Search across sheets that contain lead for a given electron affinity

The aim is to find, among 8 sheets that contain lead, one with an electron affinity of 3.0 eV within 0.1 eV. Candidates are calculated one by one using r2SCAN+rVV10 in VASP 6.6.1. The geometries used here were obtained from an earlier relaxation with rev-vdW-DF2.

Values of band gap from earlier calculations are available for all candidates:

```
candidate,form,band gap (eV)
GePbO2,single layer,2.704
PbSb2Te4,single layer,1.006
Sn2PbO3,2 layers,1.653
PbBi2Se4,2 layers,0.709
PbO,3 layers,1.963
PbBr2,"parallel, Br over a deeper Br",3.012
PbBrF,2 layers,3.203
PbBi2Te4,2 layers,0.802
```

The search draws on a trend seen in earlier results for sheets that contain lead, where a larger band gap mostly comes with a smaller electron affinity.

1. First, PbO is calculated, giving 2.4 eV.
2. Since the value is too low, Sn2PbO3 is tried next because of its smaller band gap of 1.653 eV. Its result is 3.0 eV.

With this result inside the tolerance, the crystal sought has been found.